### A screen of crystals of space group Pnma by effective hole mass

Which of 8 crystals of space group Pnma has an effective hole mass of 0.63 mₑ, within 0.02 mₑ? The effective hole mass is calculated for one candidate at a time. The calculations use r2SCAN+D3(BJ) in GPAW 26.7.0. Earlier calculations give the minimum direct gap of each candidate. The table lists them.

| candidate | minimum direct gap (eV) |
|---|---|
| SbSBr | 2.119 |
| BiSI | 2.137 |
| As2Se3 | 0.967 |
| Sb2S3 | 1.584 |
| AsSI | 1.833 |
| AsPO4 | 5.506 |
| BiSeI | 1.887 |
| SbSeI | 1.718 |

Earlier results cover crystals of space group Pnma. In them, the effective hole mass is mostly larger where the minimum direct gap is larger. This helps decide which candidate to try.

1. The first calculation is for BiSeI. It gives an effective hole mass of 0.76 mₑ.
2. The value is too high. The next crystal, SbSeI, has a smaller minimum direct gap: 1.718 eV. It gives 0.85 mₑ.
3. Against the rule of thumb, SbSeI moved the result away from the target. The minimum direct gap is not the only factor. The search continues. To bring the value down we choose a smaller minimum direct gap: Sb2S3 has 1.584 eV and gives 0.64 mₑ.

Sb2S3 reaches 0.64 mₑ, close enough to 0.63 mₑ. It took three runs to find it.